# Setting the lattice parameter c of AlIn2BSb4 (Pmm2) through the share of Sb replaced by As

This section finds the share of Sb replaced by As that gives AlIn2BSb4 (Pmm2) a lattice parameter c of 5.817 Å. The tolerance is 0.020 Å. PBEsol calculations in SIESTA are used. The choice of setting is limited to 0, 12.5, 62.5, 87.5 and 100 %.

A first calculation at 0 % yields 6.241 Å.

The search started at an end of the range. That result is too high. The remaining settings all lie on one side. We run 62.5 % next and obtain 5.999 Å.

That moved toward the target but fell short. At 87.5 %, further on, the result is 5.877 Å.

From a straight line through the last two points, the target lies at about 100 %. The run at 100 % gives 5.808 Å.

This value is within the tolerance of the target. The search took four runs in total.